Among crystals of four elements, a crystal with the wanted minimum direct gap

Out of 12 crystals of four elements, we want the one with a minimum direct gap of 3.638 eV within 0.090 eV. The minimum direct gap comes from OFR2 calculations in VASP, done candidate by candidate. From earlier calculations we already know the volume per atom of every candidate. Here they are:

| candidate | structure | volume per atom (Å³) |
|---|---|---|
| Mg2Zn2CdTe5 | I-4m2 | 31.0 |
| HfZn2SiO6 | R3 | 9.9 |
| KMg4As2P | P4/mmm | 24.0 |
| CsMg4As2P | P4/mmm | 25.5 |
| Ba2ZrTiO6 | Fm-3m | 13.6 |
| Ba2HfTiO6 | Fm-3m | 13.4 |
| Ba2Al3InO8 | P3 | 15.7 |
| LuYAl2O6 | P4/mmm | 9.8 |
| TaNbIn2O8 | P2 | 12.1 |
| Mg2Zn2CdS5 | I-4m2 | 21.5 |
| Na2AlGaS4 | I-4 | 22.1 |
| HgPb2SeS2 | P-3m1 | 24.8 |

To pick candidates we lean on earlier results for crystals of four elements: those with a larger volume per atom mostly have a smaller minimum direct gap.

The first candidate is Mg2Zn2CdTe5. Its minimum direct gap comes out as 1.666 eV.

Below target, so we go to Ba2Al3InO8, whose volume per atom is smaller at 15.7 Å³. Result: 3.034 eV.

Too low. The next candidate is TaNbIn2O8, with a smaller volume per atom of 12.1 Å³, and it gives 3.616 eV.

The result lies within the tolerance, so this crystal is the one we wanted.